# Finding the share of Ti replaced by Nb at which TiC (rock salt) reaches a target density of states near the Fermi level

This section determines which share of Ti replaced by Nb brings the density of states near the Fermi level of TiC (rock salt) to 0.160 states/eV per atom within 0.009 states/eV per atom, using PBEsol in FLEUR MaX-R8.1. Calculations are available only at 0, 25, 50 and 75 %.

At 25 %, the starting point, the value is 0.249 states/eV per atom. The value exceeds the target, but one run alone does not reveal the direction to go. A second run at 50 % gives 0.314 states/eV per atom.

The direction was wrong, so the setting is changed to 0 % on the other side. There the value is 0.160 states/eV per atom. The value falls within the tolerance, which ends the search after three runs.